### Candidates for a target ionisation energy among films that contain zinc

This section searches 11 films that contain zinc for one with an ionisation energy of 6.36 eV to within 0.10 eV, calculating the ionisation energy of each candidate in turn with HSE06@PBE in GPAW. Structures: relaxed with PBEsol prior to the calculations reported here. The band gap of each candidate, known from earlier calculations, is listed below.

| candidate | crystal structure | film | band gap (eV) |
|---|---|---|---|
| Zn2GeSn2O8(100) | C2/m | 10.4 Å | 3.60 |
| Zn3HgS4(11-20) | P3m1 | 5.8 Å | 3.18 |
| ZnSe(10-10) | wurtzite | 3.5 Å | 3.30 |
| MgZn3O4(11-20) | P3m1 | 4.9 Å | 3.65 |
| ZnF2(110) | rutile | 13.3 Å | 5.53 |
| ZnCd2Te3(110) | Cmc2_1 | 8.8 Å | 2.50 |
| Zn2Te3O8(001) | C2/c | 11.5 Å | 4.81 |
| ZnCdHgS3(11-20) | P3m1 | 6.0 Å | 2.55 |
| Zn2Cd2Te3Se(11-20) | – | 9 Å, Se at the surface | 2.19 |
| ZnBeO2(110) | I-42d | 9.0 Å | 4.58 |
| MgZn3Se2S2(11-20) | P3m1 | 5.9 Å | 3.56 |

For films that contain zinc, earlier results indicate that the ionisation energy is mostly higher when the band gap is larger. This is used to select candidates.

Starting with Zn2Te3O8(001) gives 7.03 eV. This is too high, so a crystal with a smaller band gap is next: ZnBeO2(110), with a band gap of 4.58 eV. It gives 7.82 eV. For ZnBeO2(110) the value departs from the target despite its band gap. Factors other than band gap play a role, and the search goes on. Since the result exceeds the target, the search turns to ZnSe(10-10), whose band gap is smaller, at 3.30 eV. Its result is 6.39 eV. With a deviation from 6.36 eV inside the tolerance, this crystal is the one sought.